Matching a wanted effective electron mass among crystals that contain nitrogen

Our goal is a crystal with an effective electron mass of 0.340 mₑ, within 0.010 mₑ, among 10 crystals that contain nitrogen. With PBE in VASP 6.6.1, we calculate one candidate at a time until we find one. The crystal structures used here had been relaxed beforehand with r2SCAN. The table below lists the minimum direct gap of every candidate, taken from earlier calculations.

| candidate | structure | minimum direct gap (eV) |
|---|---|---|
| Ge3N4 | Fd-3m | 2.26 |
| ScIn3N4 | Pc | 0.87 |
| Al4As2PN | I-4 | 0.96 |
| Sn3N4 | Fd-3m | 0.50 |
| Si3N4 | Fd-3m | 3.46 |
| YScInN3 | I4mm | 0.68 |
| Lu2Sc2Ga2InN7 | Imm2 | 1.08 |
| ZnSiN2 | R-3m | 2.85 |
| ScAlIn2N4 | Cm | 1.37 |
| AlIn3N4 | Pc | 0.47 |

The choice of candidates is guided by earlier results for crystals that contain nitrogen, in which a larger minimum direct gap mostly comes with a larger effective electron mass. We start with ZnSiN2, whose effective electron mass comes out as 0.432 mₑ. Since we are above the target, the next candidate should have a smaller minimum direct gap. We choose Ge3N4, whose minimum direct gap is 2.26 eV, and get 0.402 mₑ. A straight line through the last two results puts the target at a minimum direct gap of about 1.04 eV. Of the candidates left, Lu2Sc2Ga2InN7 is closest, at 1.08 eV. It gives 0.342 mₑ. The search among the crystals is complete, since this one meets the target of 0.340 mₑ.